Finding the pressure that gives Ta3SbO10 (P4mm) a chosen lattice parameter a

At which pressure does the lattice parameter a of Ta3SbO10 (P4mm) reach 5.254 Å, within 0.001 Å? This section answers the question with PET-MAD-S 1.6 calculations in UPET. The set of allowed settings is limited to 0, 3, 6 and 9 GPa.

At 0 GPa, the first run gives a value of 5.276 Å. At this point the value is too high. It is known that pressure usually shortens the lattice parameters, so the search moves to 6 GPa. The result there is 5.254 Å. With this result close enough to 5.254 Å, the search ends after two runs.